## The maximum zone-centre phonon frequency without LO shift across crystals that contain lithium: locating a target value

We search 9 crystals that contain lithium for one with a maximum zone-centre phonon frequency without LO shift of 362.6 cm⁻¹ within 10.0 cm⁻¹, calculating maximum zone-centre phonon frequency without LO shift with PBE+D3 in CP2K for one candidate at a time.

From earlier calculations, the candidates have the following volumes per atom:

```
candidate   structure  volume per atom (Å³)
LiAlAg2       Heusler                 15.18
BaLiBi          P-62m                 33.99
Li3Bi           Fm-3m                 18.10
LiAlBr4         P-4m2                 25.07
Li3ClO          Pm-3m                 11.27
LiF          wurtzite                 10.02
LiIn2AgSe4        I-4                 26.87
Li3Au           Fm-3m                 14.14
LiHg        CsCl type                 17.81
```

Candidates are ordered using a trend found earlier for crystals that contain lithium, in which a larger volume per atom mostly goes with a lower maximum zone-centre phonon frequency without LO shift. The first candidate, BaLiBi, gives a maximum zone-centre phonon frequency without LO shift of 251.8 cm⁻¹. The last value lies below the target. Moving to a smaller volume per atom, LiIn2AgSe4 (26.87 Å³) is calculated, and 354.2 cm⁻¹ is obtained. As this result lies within tolerance of the target value, this crystal is the one sought.